## Dependence of the minimum direct gap of Na6LiAgS4 (C2/m) on biaxial strain in the (010) plane

The biaxial strain in the (010) plane required for the minimum direct gap of Na6LiAgS4 (C2/m) to reach 2.52 eV, within a tolerance of 0.01 eV, is located by a series of PBEsol runs in VASP 6.6.1. The accessible settings were limited to -2, -1, 0, +1 and +2 %, and no intermediate values were considered.

At +1 %, a value of 2.50 eV is obtained.

The result is too low. Since a single run does not indicate which direction to take, a further calculation at 0 % is made, yielding 2.56 eV. No setting meets the tolerance. The neighbouring settings 0 % and +1 % give results either side of the target of 2.52 eV, but neither lies close enough. The nearer is +1 %, with 2.50 eV, and a straight line between the two results reaches 2.52 eV at about +0.7 %.